We want the biaxial strain in the (001) plane at which the strain normal to the plane of SiO2 (rutile) comes to 1.26 %, give or take 0.20 %, and we are finding it with rigid-ion Morse in LAMMPS. Runs are only possible at -2, -1, +1 and +2 %.

First up is the run at −2 %, which gives 1.83 %. Our current value is too high, and a crystal that is stretched in a plane usually gets thinner across it. That tells us which side to search, so the next setting was +1 %, giving −0.78 %. From the last two points, a straight line hits the target at roughly −1.3 %. The closest setting on offer is −1 %, with a result of 0.87 %. We have run out of settings to try. −2 % and −1 % sit next to each other and their results straddle 1.26 %, but neither is close enough. The better of the two is −1 %, giving 0.87 %. A linear estimate places the target near −1.4 %.